**Search for the share of Ge replaced by C that gives Si4Ge3Sn (P3m1) a target lattice parameter a**

The share of Ge replaced by C is to be found at which Si4Ge3Sn (P3m1) has a lattice parameter a of 6.2260 Å, within 0.0500 Å. Calculations are done with GFN1-xTB in tblite 0.8.0. Runs are restricted to the settings 0, 33.3, 66.7, 83.3 and 100 %.

First, 0 % is tried, giving 7.0149 Å.

An extreme setting was used first and produced a result above the target. Only one side of the range is left to search. 66.7 % gave 6.3126 Å.

The last change moved toward the target without reaching it. At 100 %, further along, 5.8128 Å is obtained.

The target lies between the results at 66.7 % and 100 %. Next, 83.3 % is run, between the two, giving 6.0731 Å.

The search ends without a match. Between 66.7 % and 83.3 %, which are adjacent settings, the target of 6.2260 Å is crossed, but neither result is within the tolerance. Closest: 66.7 %, giving 6.3126 Å. By linear interpolation, the target would be reached at about 73 %.